Which of these 11 crystals that contain iron reaches a net spin moment per atom of 1.775 μB (within 0.060 μB)? We check one candidate after another with vdW-DF-cx calculations in SIESTA 5.4.2. These calculations start from structures that had already been relaxed with PBE. We start from the density of states near the Fermi level of the candidates, which earlier calculations have already provided.

| candidate | structure | DOS within 0.2 eV of the Fermi level (states/eV per atom) |
|---|---|---|
| La2FeCoO6 | P4/mmm | 0.56 |
| La2VFeO6 | P4/mmm | 0.42 |
| FeNiC2O6 | R-3 | 0.75 |
| La2MnFeO6 | P4/mmm | 0.31 |
| FeCuRe2 | Pmm2 | 0.78 |
| Fe3Ni2 | Immm | 0.87 |
| La2CrFeO6 | P4/mmm | 0.43 |
| CrFe3O6 | R3 | 0.63 |
| FeNi3 | Cu3Au type | 0.75 |
| FeCo4 | Immm | 1.02 |
| FeNi | P2/m | 0.82 |

To choose among the candidates, we lean on earlier results for crystals that contain iron. In those, a higher density of states near the Fermi level mostly came with a larger net spin moment per atom.

The first candidate, La2CrFeO6, gives 0.594 μB.

That is too low. The next candidate, Fe3Ni2, has a higher density of states near the Fermi level (0.87 states/eV per atom) and gives 1.798 μB.

This is close enough to the target of 1.775 μB, so the search ends with this crystal after two runs.